For Co2Ag (I4/mmm), the biaxial strain in the (001) plane giving a mean nearest-neighbour distance of 2.4186 Å within 0.0010 Å is sought by calculation (PBEsol, VASP 6.6.1). Only the following settings are open for runs: -3.6, -2.4, -1.2 and 0 %.

The first calculation, at 0 %, yields 2.4432 Å. Current value: too high. Since stretching a crystal usually moves its atoms apart, the next setting is -2.4 %. Result: 2.4266 Å. A straight line through the last two runs reaches the target at about -3.6 %. Nearest available setting -3.6 %: 2.4190 Å. That meets the target 2.4186 Å within tolerance. Search stopped after three runs.